The question is at which pressure the change in volume per atom of Al2PN (P3m1) reaches −7.019 %, within 0.400 %. I answered it with PBEsol calculations in ABINIT. Runs are possible only at 5, 10, 15 and 20 GPa.

Run one, at 15 GPa: −9.968 %. The value lies below the target. To learn which way to go, a second run was made at 20 GPa, giving −12.646 %. Drawing a straight line through the last two results puts the target near 9.5 GPa. I ran the nearest setting, 10 GPa, and got −7.159 %. The result is within the tolerance. The search is finished after three runs.

The runs above, in the order they were done:

\begin{tabular}{lr}
\hline
pressure (GPa) & change in volume (\%) \\
\hline
15 & -9.968 \\
20 & -12.646 \\
10 & -7.159 \\
\hline
\end{tabular}